A band gap of 1.5 eV, to within 0.1 eV, is sought among 10 crystals that contain zinc. One candidate at a time is calculated with LDA in CP2K. The crystal structures were relaxed beforehand with PBEsol.

The mean atomic mass of each candidate is already known and is listed below.

```
candidate          mean atomic mass (u)
Zn3CdHgSe5 (Imm2)                    90
MgZn2S3 (I-4m2)                      42
Zn6CdO7 (Imm2)                       44
Zr2ZnCu3 (P-3m1)                     73
Zn3Ni3Ge2 (Pm)                       65
MnZnSe2 (P-3m1)                      70
ZnGeN2 (Pna2_1)                      42
MgZnSiO4 (Imma)                      26
Zn5Se2S3 (C2)                        58
MnZnSe2 (P3m1)                       70
```

In earlier results for crystals that contain zinc, the mean atomic mass and the band gap mostly change in opposite directions: a higher mean atomic mass is accompanied by a smaller band gap. The choice of candidates follows this trend.

The search is begun with MgZnSiO4, for which 3.1 eV is obtained. Too high a value calls for a higher mean atomic mass, and Zn5Se2S3, with 58 u, is calculated next, yielding 1.6 eV. The crystal looked for is thus identified, its result matching the target of 1.5 eV.